# Finding a target ionisation energy among films that contain oxygen

Among 14 films that contain oxygen, one is sought whose ionisation energy lies within 0.10 eV of 7.17 eV. Candidates are calculated one after the other, using r2SCAN in VASP.

For each candidate, the mean nearest-neighbour distance is known from earlier calculations. The values follow.

```
candidate	crystal structure	film	mean nearest-neighbour distance (Å)
LaCuO2(11-20)	R-3m	3.9 Å	1.90
YNbO4(010)	Imm2	9.9 Å	1.94
CdO(001)	rock salt	18.8 Å	2.36
TiSiO4(010)	Cmmm	6.3 Å	1.78
Sr2MgWO6(100)	I4/m	5.5 Å	1.95
KIO3(11-20)	R3m	9.2 Å	2.01
SiGeO4(010)	Cmmm	12.3 Å	1.79
MgZnO2(010)	Pmc2_1	11.2 Å	1.93
TaNO(100)	P2_1/c	9.8 Å	1.98
V2Zn2O7(110)	C2/m	15.1 Å	1.77
ZrSiGe2O8(010)	Cmmm	9.6 Å	1.82
Hf2N2O(100)	C2/m	11.1 Å	2.07
HfO2(110)	I4_1/amd	8.4 Å	1.97
YVO4(001)	I4_1/a	5.6 Å	1.80
```

Earlier results for films that contain oxygen show that a larger mean nearest-neighbour distance mostly goes with a lower ionisation energy. This guides the choice of candidates.

Starting with Hf2N2O(100) gives 4.90 eV.

This is too low. A crystal with a smaller mean nearest-neighbour distance is next: YVO4(001), with 1.80 Å. It gives 7.64 eV.

A straight line through the last two results puts the target at a mean nearest-neighbour distance of about 1.85 Å. Of the candidates left, ZrSiGe2O8(010) comes nearest, with 1.82 Å. It gives 7.16 eV.

The search ends with this crystal, after three runs. Its result is within the tolerance.